**Finding the strain along [010] under uniaxial stress that gives Ge8Te4Se3S (Pm) a chosen effective electron mass**

This section looks for the strain along [010] under uniaxial stress that gives Ge8Te4Se3S (Pm) an effective electron mass of 0.328 mₑ, allowing a tolerance of 0.006 mₑ. The calculations were carried out with LDA in CP2K. Prior to the calculations reported here, each structure was relaxed with rev-vdW-DF2. Only a fixed set of settings was available for the calculations, namely 0, +0.8, +1.6 and +2.4 %, so the answer has to be one of these.

I started at 0 %, which gives 0.222 mₑ. The first run used the setting at one end of the available range, and the value it gave was too low. This meant that only the settings on one side of it were left to try, so the next run used +0.8 %, which gave 0.237 mₑ.

The value moved towards the target without reaching it, so +1.6 % was tried next and gives 0.332 mₑ. This is within the tolerance, so the search ended here. An interpolation between the runs suggests that exactly 0.328 mₑ corresponds to about +1.566 %.